Isotropic strain needed for a chosen band gap in PbTe (rock salt)

Goal: find the isotropic strain that gives PbTe (rock salt) a band gap of 0.66 eV, to within 0.01 eV. Each run is an LDA calculation in the unnamed plane-wave code. Calculations exist for -3, -2.5, -2, -1.5, -1, -0.5, 0, +0.5, +1, +1.5 and +2.5 % and for no other settings.

A first calculation at 0 % returns 0.57 eV. The result is below the target. A single run cannot tell the direction, so the next one is at -2.5 %. It gives 0.38 eV.

A straight line through the last two points gives about +1.18 %. The nearest available setting is +1 %. It yields 0.63 eV. The linear estimate is about +1.42 %. We use +1.5 %, the nearest setting, and obtain 0.66 eV. The run at +1.5 % gives 0.66 eV, which meets the target of 0.66 eV. In all, four runs were needed.

Here are all the runs, in the order they were carried out.

| strain (%) | band gap (eV) |
|---|---|
| 0 | 0.57 |
| -2.5 | 0.38 |
| 1 | 0.63 |
| 1.5 | 0.66 |